For Co2Ir (I4/mmm), the aim was to find the pressure at which the lattice parameter a came to 2.595 Å, to within 0.001 Å. This was done by calculations with PBEsol, using VASP. No settings other than 0, 2.5, 5 and 10 GPa could be used for the runs.

The search began at 0 GPa, where the value came out at 2.602 Å.

So far the result had been too high. It is known that pressure usually shortens the lattice parameters. The search therefore moved to 2.5 GPa, and this gave 2.595 Å.

It fell within the tolerance, so the search stopped at this point.